### Biaxial strain in the (0001) plane required for a given band gap of ZnSiN2 (P3m1)

For ZnSiN2 (P3m1), the biaxial strain in the (0001) plane was sought at which the band gap equals 0.79 eV to within 0.01 eV, using VASP with PBEsol. No settings other than -2, -1, 0, +1 and +2 % are accessible in the calculations.

The search was started at +2 %, where a value of 0.54 eV was obtained. A value that was too low was obtained with the first run, which used an extreme setting. Settings on one side only are left to be tried. +1 % was run next and yielded 0.63 eV. From a straight line through the last two points, the target is expected at approximately −0.8 %, so the nearest available setting, −1 %, was used next, giving 0.79 eV. This is within the tolerance of the target, and the search was ended after three runs.